Out of 10 sheets that contain zirconium, we want one whose effective hole mass comes to 0.32 mₑ, with a tolerance of 0.01 mₑ. The effective hole mass is computed with r2SCAN+D3(BJ) in VASP, one candidate after another.

Earlier calculations give the minimum direct gap for each of the candidates, as listed below.

```
candidate,form,minimum direct gap (eV)
ZrIN,2 layers,1.72
ZrHfSn2S8,single layer,1.88
ZrHf2Se2S4,single layer,1.31
ZrHf2TiS8,single layer,0.99
ZrSn2S6,single layer,1.78
ZrNCl,single layer,2.47
ZrSn3Se8,single layer,0.55
ZrHfSe2S2,single layer,1.09
ZrHfS4,single layer,1.54
ZrHf2TiBr4N4,single layer,1.78
```

We can use a trend from earlier results here. For sheets that contain zirconium, those with a larger minimum direct gap mostly also have a larger effective hole mass. We start with ZrHfSe2S2, which gives 0.23 mₑ. That is too low, so we move to a crystal with a larger minimum direct gap: ZrHf2Se2S4, at 1.31 eV. It gives 0.24 mₑ. The value is below the target, so we go to a larger minimum direct gap. ZrHfS4, with 1.54 eV, gives 0.27 mₑ. A straight line through the last two results puts the target at a minimum direct gap of about 1.92 eV. Among the remaining candidates, ZrHfSn2S8 comes nearest (1.88 eV), and it gives 0.38 mₑ. Drawing a straight line through the last two points, we expect the target near a minimum direct gap of 1.69 eV. We pick ZrIN (1.72 eV), the nearest remaining, and get 0.32 mₑ. Its value is close enough to 0.32 mₑ, which makes it the crystal we wanted. The search took five runs.